At which strain along [1-100] under uniaxial stress does the mean nearest-neighbour distance of Sc2AlGaN4 (P3m1) reach 1.9553 Å, within 0.0008 Å? Calculations with PBEsol in VASP 6.6.1 are used to find out. Calculations are available only at -3.6, -2.4, -1.2 and 0 %.

The search begins at 0 %, which gives 1.9622 Å.

It is established that stretching a crystal usually moves its atoms apart. With the value so far too high, the search continues at -2.4 %. The result is 1.9539 Å.

The results at -2.4 % and 0 % bracket the target, so the next run is at -1.2 %, between them. It yields 1.9579 Å.

No setting meets the tolerance. The target of 1.9553 Å lies between the results for -2.4 % and -1.2 %, which are neighbouring settings, but neither result is close enough. The closer is -2.4 %, with 1.9539 Å. A straight line between the two results reaches the target at about -2.0 %.

The following table summarises each run in turn, from first to last.

```
strain (%)  mean nearest-neighbour distance (Å)
0                                        1.9622
-2.4                                     1.9539
-1.2                                     1.9579
```